Find the strain along [1-100] under uniaxial stress that brings the band gap of LaAlO3 (R-3c) to 3.621 eV within 0.020 eV. Calculations use PBE in Quantum ESPRESSO. Structural relaxation had been carried out beforehand with LDA. We may carry out runs at 0, +0.8, +1.6 and +2.4 % and at no intermediate or additional settings.

Run 1 at 0 %: 4.019 eV. The first run, at the outermost setting, gave a value that is too high. With that, the search can only move in one direction. Next comes +0.8 %, with a result of 3.683 eV. The step was in the correct direction yet fell short, so we move further, to +1.6 %, and obtain 3.626 eV. The result agrees with the target of 3.621 eV within the tolerance, so no further runs are needed.